Using HSE06 in VASP, we search for the biaxial strain in the (001) plane at which the band gap of Ga2BAs2P (Imm2) equals 0.969 eV to within 0.005 eV. The calculations, however, can be carried out only at 0, +1, +2 and +3 %, so any answer has to come from among these settings.

Our first run is made at +1 % and returns 1.036 eV. That lies above the target. With only one run we do not yet know which way to move, so we add a run at +2 %, which yields 1.003 eV. The straight line through the two most recent runs crosses the target at about +3.0 %. Taking the closest available setting, +3 %, we find 0.970 eV. That falls within the tolerance, so no further runs are needed, and the search is complete after three runs.